For SnBi2Se3 (Immm), the volume per atom depends on share of Se replaced by S. The aim is a value of 26.9 Å³, within 0.1 Å³. The calculations are done with PBE in CP2K. The settings at which a calculation may be performed are restricted to 0, 33.3, 66.7 and 100 %.

At 33.3 %, the first run yields 27.9 Å³.
This is too high. One run does not show which way to go. So the second run is at 100 %. It gives 25.9 Å³.
The last two runs give a straight line. That line hits the target at roughly 67 %. So the next run is at 66.7 %. It yields 26.9 Å³.
The value is close enough to the target. No further runs are needed.